# Matching a required substitution energy within bromine-doped crystals

The question is which of these 8 bromine-doped crystals has a substitution energy of 5.22 eV, within 0.20 eV. The substitution energy is calculated with SevenNet-l3i5 in SevenNet 0.13.0, one candidate at a time.

The table lists the change in volume per atom for each candidate, as obtained in earlier calculations.

<table>
<tr><th>candidate</th><th>crystal structure</th><th>defect</th><th>change in volume (%)</th></tr>
<tr><td>InAuTe2</td><td>R3m</td><td>Br-doped, cell of 28 atoms</td><td>2.79</td></tr>
<tr><td>Ag2HgGeTe3S</td><td>Cm</td><td>Br-doped, cell of 32 atoms</td><td>3.23</td></tr>
<tr><td>LiGaS2</td><td>P-3m1</td><td>Br-doped, cell of 36 atoms</td><td>2.18</td></tr>
<tr><td>TaInS2</td><td>P-6m2</td><td>Br-doped, cell of 36 atoms</td><td>0.92</td></tr>
<tr><td>Mg4TeSe3</td><td>R3m</td><td>Br-doped, −3% biaxial strain in the (0001) plane, cell of 32 atoms</td><td>0.57</td></tr>
<tr><td>LiNbO2</td><td>P6_3/mmc</td><td>Br-doped, cell of 32 atoms</td><td>35.67</td></tr>
<tr><td>RuO2</td><td>P4_2/mnm</td><td>Br-doped, cell of 24 atoms</td><td>3.17</td></tr>
<tr><td>SiGeN2O</td><td>Cc</td><td>Br-doped, cell of 30 atoms</td><td>4.09</td></tr>
</table>

In earlier results for bromine-doped crystals, the change in volume per atom and the substitution energy mostly rise together. A larger change in volume per atom therefore points to a higher substitution energy, and that guides the choice.

1. The first candidate is Br-doped RuO2, with a substitution energy of 2.94 eV.
2. Too low. The next candidate is Br-doped SiGeN2O, whose change in volume per atom is larger at 4.09 %, and it gives 3.95 eV.
3. To bring the value up, the next candidate has a larger change in volume per atom: Br-doped LiNbO2 (35.67 %). The result is 5.28 eV.

With this result inside the tolerance, the search is complete after three runs.